Which of 10 crystals of space group P1 reaches a Debye temperature of 339 K, within 4 K? We answer this with PET-OMat-S in UPET 0.3.1, calculating one candidate at a time. The table below shows the volume per atom of each candidate, as found in earlier calculations.

```
candidate      volume per atom (Å³)
In4As2PN                       24.9
Zn2CdHgS4                      23.2
Li2AlGa2Ge                     17.8
AlGa2In3As6                    26.5
Nb2PtIrW2Mo2                   16.3
AlGa4InAs3P3                   23.1
Mg4SiGe3N8                     11.8
Si10GeSn8C                     24.6
Hf2Sn2TeSe4S3                  34.4
Li2AlInSeS3                    22.5
```

In earlier results, crystals of space group P1 whose volume per atom is larger mostly show a Debye temperature that is lower. The choice of candidates relies on this.

The search begins with In4As2PN, which gives 260 K. Too low, so we choose Li2AlInSeS3, whose volume per atom is smaller at 22.5 Å³. Its result is 296 K. The last two results, joined by a straight line, point to a volume per atom of about 19.6 Å³. Of the candidates left, Li2AlGa2Ge lies closest with 17.8 Å³. It gives 296 K. Since the value is too low, we move to a smaller volume per atom and calculate Nb2PtIrW2Mo2 (16.3 Å³), which yields 338 K. This is the crystal the search looks for, so the search stops.